# Finding the strain along [0001] under uniaxial stress that gives Nb5C6 (P6_3/mcm) a wanted mean nearest-neighbour distance

At which strain along [0001] under uniaxial stress does the mean nearest-neighbour distance of Nb5C6 (P6_3/mcm) reach 2.203 Å, within 0.001 Å? We answer this with CHGNet 0.3.0 calculations in the chgnet package. Only the settings -3, -2, -1 and 0 % are available for runs.

The first run, at -2 %, gives 2.205 Å. So far the result is too high. We know that stretching a crystal usually moves its atoms apart, so we move to -3 % and get 2.203 Å. The result is within the tolerance, so no more runs are needed. The search took two runs.